For MnFeCoPt (Pmmm), the biaxial strain in the (100) plane is sought that gives a strain normal to the plane of 0.515 % to within 0.090 %. Each setting is evaluated with PBEsol in VASP. Calculations are available only at -1, -0.5, +0.5 and +1 %, so the question can be answered only for these settings.

For the first run, at −1 %, the value obtained is 0.900 %. As the result is too high and a crystal that is stretched in a plane usually gets thinner across it, the search moves to +0.5 %. That run gives −0.453 %. From a straight line through the latest two points, the target is expected at about −0.57 %. The next run therefore uses −0.5 %, the closest available setting, and yields 0.455 %. This lies within the tolerance, and the search ends.